Which of these 12 crystals that contain aluminium reaches a band gap of 2.1 eV, within 0.1 eV? Candidates are calculated singly with RPBE in VASP. All crystal structures had first been relaxed with PBE. Each candidate's mean atomic mass is available from the start:

| candidate | structure | mean atomic mass (u) |
|---|---|---|
| AlGaS3 | R3c | 38.6 |
| AlIn3P2N2 | Amm2 | 57.7 |
| YAl6InO12 | P1 | 27.9 |
| AlIn3P2N2 | Imm2 | 57.7 |
| NbAlO4 | C2/m | 30.6 |
| Al2In6AsN7 | Cm | 57.2 |
| InAlN2 | P3m1 | 42.5 |
| AlCoRh2 | P-3m1 | 72.9 |
| AlIn2SbAs2 | Imm2 | 88.0 |
| GaAlSb2 | R3m | 85.1 |
| ScAl2InO6 | P2_1/c | 31.0 |
| YSc2Al2N5 | R3m | 30.3 |

Use the trend found earlier for crystals that contain aluminium: a higher mean atomic mass mostly means a smaller band gap. First, AlIn3P2N2 (Imm2). Its band gap comes out as 0.0 eV. To bring the value up, we choose a lower mean atomic mass. YAl6InO12 has 27.9 u and gives 3.5 eV. Linear estimate from the last two results: a mean atomic mass of about 39.8 u. The closest remaining candidate is AlGaS3, at 38.6 u. It gives 1.5 eV. A straight line through the last two results puts the target at a mean atomic mass of about 35.4 u. Of the crystals left, ScAl2InO6 comes nearest (31.0 u), and it gives 2.0 eV. Its value matches 2.1 eV within the tolerance, so this is the crystal looked for.